Which of 15 crystals of space group I4_1/a has a transverse speed of sound of 3.89 km/s, within 0.08 km/s? We calculate the transverse speed of sound one candidate at a time with PBEsol in VASP 6.6.1. Known values of the mean nearest-neighbour distance, taken from earlier calculations, are given for all candidates in the table.

| candidate | mean nearest-neighbour distance (Å) |
|---|---|
| BiVO4 | 1.843 |
| InAsO4 | 1.807 |
| ZrSiO4 | 1.740 |
| HfSiO4 | 1.737 |
| NaIO4 | 1.914 |
| ZrGeO4 | 1.840 |
| CaSeO4 | 1.794 |
| BaMoO4 | 1.932 |
| YAsO4 | 1.820 |
| CaMoO4 | 1.887 |
| GeSnO4 | 1.839 |
| Li4AsH | 1.972 |
| CaMoS4 | 2.311 |
| LaAsO4 | 1.846 |
| HfGeO4 | 1.836 |

Among crystals of space group I4_1/a, a larger mean nearest-neighbour distance has mostly gone with a lower transverse speed of sound in earlier results, and the search uses this as a guide.

We start with CaSeO4, which gives 3.15 km/s. The value lies below the target. Next is HfSiO4, whose mean nearest-neighbour distance of 1.737 Å is smaller, and it gives 3.91 km/s. This crystal is the one sought, so the search ends after two runs.